**Crystals that contain nitrogen screened for a target effective electron mass**

The task is to find a crystal among 10 crystals that contain nitrogen whose effective electron mass is 0.341 mₑ. A deviation of 0.020 mₑ is allowed. We calculate one candidate after another with PBE in FLEUR. Before these calculations, all structures were relaxed with PBEsol. Earlier calculations give the band gap of every candidate. These values are listed below.

| candidate | band gap (eV) |
|---|---|
| Sc2AlInN4 (P4/mmm) | 0.9 |
| HfSnN2F2 (P-4m2) | 1.7 |
| Ca3SbN (Pm-3m) | 0.4 |
| YGa2N3 (P-3m1) | 1.2 |
| YGaN2 (P-4m2) | 0.5 |
| Y2InN3 (Immm) | 1.3 |
| YSc2AlN4 (Pm) | 1.6 |
| ScAl3N4 (P3m1) | 3.1 |
| Hf2SN2 (P6_3/mmc) | 0.9 |
| Sc5GaN6 (C2/m) | 0.3 |

Earlier data on crystals that contain nitrogen help here. In these, the effective electron mass is mostly larger where the band gap is larger. This tells us which candidate to try.

First comes YGaN2. The calculated effective electron mass is 0.224 mₑ.

We are below the target. Next is Sc2AlInN4, with a larger band gap of 0.9 eV. Its result is 0.292 mₑ.

A linear estimate from the last two results points to a band gap near 1.2 eV. The closest remaining candidate is YGa2N3 (1.2 eV). The result is 0.307 mₑ.

The last two results give a linear estimate. The target should lie at a band gap of about 1.9 eV. Among those left, HfSnN2F2 is closest at 1.7 eV. It yields 0.344 mₑ.

The tolerance is met. We have found the crystal we were looking for.